This search looks among 10 crystals of space group I-42m for a minimum direct gap of 3.06 eV within 0.09 eV. Candidates are taken one by one, and each is calculated with revTPSS in VASP. The atomic positions and cell shapes had already been relaxed with PBE, not with the method used for these calculations.

The table gives the known mean atomic mass of every candidate.

| candidate | mean atomic mass (u) |
|---|---|
| RbZr2InO6 | 48 |
| Cs3NbO8 | 52 |
| Rb3NbTe4 | 107 |
| LuYAl2O6 | 41 |
| KLaZr2O6 | 46 |
| Zr2HfTiO8 | 45 |
| Rb3NbSe4 | 83 |
| LaLuAl2O6 | 46 |
| Rb3NbO8 | 40 |
| In2CdSe4 | 94 |

Earlier results for crystals of space group I-42m show that those with a higher mean atomic mass mostly have a smaller minimum direct gap, and we use this to guide the choice.

1. Starting with Zr2HfTiO8, we obtain 3.68 eV.
2. The result lies above the target, so we pick Cs3NbO8, whose mean atomic mass of 52 u is higher. Its result is 3.09 eV.

With this result inside the tolerance, the search stops here, after two runs.